This section searches for the pressure at which ZrC (rock salt) has a transverse speed of sound of 5.138 km/s, within 0.009 km/s. The runs use PBEsol in VASP 6.6.1. At present, the runs are limited to 0, 4, 8, 12 and 16 GPa.

The first run, at 0 GPa, gives 5.043 km/s. Starting from an end of the range produced a value that was too low, so all remaining candidates lie on one side. Next in line is 4 GPa, with a result of 5.093 km/s. A straight line through the last two runs reaches the target at about 7.6 GPa. The nearest available setting is 8 GPa, which gives 5.136 km/s. This is within the tolerance, so the search ends here.

For reference, the runs described above appear in the following table in the sequence in which they were performed.

<table>
<tr><th>pressure (GPa)</th><th>transverse speed of sound (km/s)</th></tr>
<tr><td>0</td><td>5.043</td></tr>
<tr><td>4</td><td>5.093</td></tr>
<tr><td>8</td><td>5.136</td></tr>
</table>